# Search of crystals of two elements by minimum direct gap

Among 10 crystals of two elements, which one has a minimum direct gap of 4.08 eV, within 0.20 eV? Calculations with revPBE in VASP 6.6.1 check one candidate at a time. The geometries used here were relaxed with another method, PBE. The mean atomic mass of each candidate is already known:

```
candidate       mean atomic mass (u)
Nb2O5 (Cmmm)                    38.0
Al2O3 (R3m)                     20.4
ZrO2 (Pca2_1)                   41.1
Si5Ge3 (P3m1)                   44.8
FeSi (P2_13)                    42.0
SiGe (Pmma)                     50.4
Si3N4 (P6_3/m)                  20.0
Al2O3 (C2/m)                    20.4
Al2O3 (R-3)                     20.4
Al2O3 (R-3c)                    20.4
```

We choose by mean atomic mass. For crystals of two elements, a higher mean atomic mass has mostly gone with a smaller minimum direct gap.

The calculation for Al2O3 (R-3c) comes first. It gives a minimum direct gap of 5.82 eV. The value is too high. A higher mean atomic mass should help, so we try ZrO2 (41.1 u). It gives 4.00 eV. This crystal fits. The search stops here.